## Ba3Si6N4O9 (P3): finding the biaxial strain in the (0001) plane that gives the wanted volume per atom

Question: at which biaxial strain in the (0001) plane does the volume per atom of Ba3Si6N4O9 (P3) reach 14.10 Å³, within 0.05 Å³? Calculations with SevenNet-l3i5 in SevenNet 0.13.0 are used to find out. Runs can be done only at -3, -1.5, 0, +1.5 and +3 %.

The first setting tried is 0 %, which gives 14.56 Å³. Stretching a crystal usually gives it more volume. With the value too high, that points to -1.5 % as the next setting. Result: 14.31 Å³.

Drawing a straight line through the two latest results points to roughly -2.8 %. At -3 %, the nearest setting, the value is 14.08 Å³. Close enough to 14.10 Å³. Stopped after three runs.